**Locating a chosen minimum direct gap within crystals that contain gallium**

Among 15 crystals that contain gallium, I searched for one whose minimum direct gap equals 2.529 eV to within 0.200 eV, using HSE06 calculations in the unnamed plane-wave code, one candidate at a time.

Each candidate's mean atomic mass is known in advance, as shown in the table below.

```
candidate            mean atomic mass (u)
Zn2GaNO2 (Cmc2_1)                      41
Ga3As2N (I-4m2)                        62
Ga3CuP2S2 (P-4m2)                      50
LaGa2Ag3O6 (C2/m)                      58
Ga3AuAs2Se2 (P-4m2)                    89
Ga3PN2 (Cmc2_1)                        45
Ga2GeTe (I-42d)                        85
GaAs (zinc blende)                     72
ZnGa2O4 (spinel)                       38
Al2Ga3SbP4 (R3m)                       51
TaNbGa2O8 (P2)                         45
Ga4C3 (R-3m)                           45
Ga3CuP2Se2 (P-4m2)                     62
Ga3SbAs2 (I-4m2)                       80
MgGaInO4 (R3m)                         39
```

To choose among the candidates, I relied on earlier results for crystals that contain gallium: in these, the minimum direct gap is mostly smaller where the mean atomic mass is higher. The first candidate is Ga3CuP2S2, whose minimum direct gap comes out as 1.847 eV. Because this is too low, I picked Zn2GaNO2 next, with a lower mean atomic mass (41 u). The calculation yields 2.602 eV. The search therefore ends here, with this crystal as the one sought.